I looked for a crystal among 16 crystals that contain strontium whose elastic constant C13 is 38 GPa to within 3 GPa, computing one at a time with PET-OMat-S in UPET. Earlier calculations give the mean nearest-neighbour distance of each candidate:

```
candidate   structure  mean nearest-neighbour distance (Å)
RbSr3AsSe2     P4/mmm                                 3.10
SrMnPb2        I4/mmm                                 3.09
Sr3Te2Se        P-6m2                                 3.29
SrCaAl7Ge        P4mm                                 2.77
BaSrIn4Bi4      P-3m1                                 3.06
Sr2HfCrO6      P4/mmm                                 2.12
SrZrPd2Bi2        R3m                                 2.81
BaSrPCl        P4/mmm                                 3.17
SrCoNO2        P4/mmm                                 2.07
SrMgGe          P-6m2                                 2.96
SrZnCuGe2       I-4m2                                 2.70
Sr2VGaO6       P4/mmm                                 2.06
Sr3Tc2O8         R-3m                                 1.98
Sr2PH            P3m1                                 2.72
SrCoF6           R-3m                                 1.92
Ba2SrSi6        P-3m1                                 2.72
```

For crystals that contain strontium, previous calculations show mean nearest-neighbour distance and elastic constant C13 mostly moving in opposite directions: a larger mean nearest-neighbour distance, a lower elastic constant C13. The choice follows from that. First candidate Sr2HfCrO6, result 79 GPa. Above the target. A larger mean nearest-neighbour distance is tried with SrZrPd2Bi2 (2.81 Å), which gives 37 GPa. So the answer is SrZrPd2Bi2, with 37 GPa for a target of 38 GPa, found in two runs.